Searching crystals that contain gallium for a chosen Young's modulus

The task is to find, among 12 crystals that contain gallium, one with a Young's modulus of 97 GPa, give or take 8 GPa. Each candidate is calculated in turn with r2SCAN in the unnamed code.

Each candidate's formation energy is already known from past calculations. The table gathers them in one place.

| candidate | structure | formation energy (eV/atom) |
|---|---|---|
| GaNi5P | P4/mmm | -0.449 |
| AlGa2In3N6 | P31m | -0.442 |
| GaAlN2 | Pmn2_1 | -1.140 |
| Ga4Sb3P | P-43m | -0.255 |
| Al5Ga3As4N4 | Cm | -0.297 |
| LiGa3As2Se2 | P-4m2 | -0.744 |
| Ga6PN5 | P31m | -0.514 |
| GaInAs2 | R3m | -0.392 |
| AlGa5N6 | R3 | -0.815 |
| AlGaCu2O4 | P-3m1 | -1.890 |
| AlGa2In3P6 | P31m | -0.443 |
| GaInCu2O4 | P-3m1 | -1.364 |

In earlier results for crystals that contain gallium, those with a higher formation energy mostly had a lower Young's modulus. This rule shapes which candidate comes next.

Starting with Al5Ga3As4N4, we get 120 GPa. The result is too high. The next pick is Ga4Sb3P, with a higher formation energy of -0.255 eV/atom. It returns 95 GPa. It lies within the tolerance, so this is the crystal that was sought. The search took two runs.